Finding the biaxial strain in the (110) plane for a target volume per atom in SiO2 (I-42d)

The task is to find the biaxial strain in the (110) plane that gives SiO2 (I-42d) a volume per atom of 13.821 Å³. The result may differ from the target by 0.060 Å³. Each run uses r2SCAN in VASP. Calculations are available only at -4.5, -3, -1.5 and 0 %.

We begin with a run at 0 %. This gives 15.032 Å³. The current value is too high. From physics, stretching a crystal usually gives it more volume. The search therefore moves to -1.5 %. This run gives 14.616 Å³.

A straight line through the last two runs reaches the target at about -4.4 %. The nearest available setting is -4.5 %. It gives 13.805 Å³. The result lies within the tolerance. The search took three runs in total.